We want the biaxial strain in the (0001) plane at which Pd2Si (P-62m) has a mean nearest-neighbour distance of 2.403 Å, give or take 0.002 Å. I used LDA in the unnamed code to find it. At the moment the only settings I can compute are -3, -2, -1 and 0 %.

At -3 %, the first result is 2.386 Å. The current value is too low. The relevant fact here is that stretching a crystal usually moves its atoms apart. Following it, the next setting is -2 %. That run gives 2.403 Å. That is within the tolerance, so the search stops here.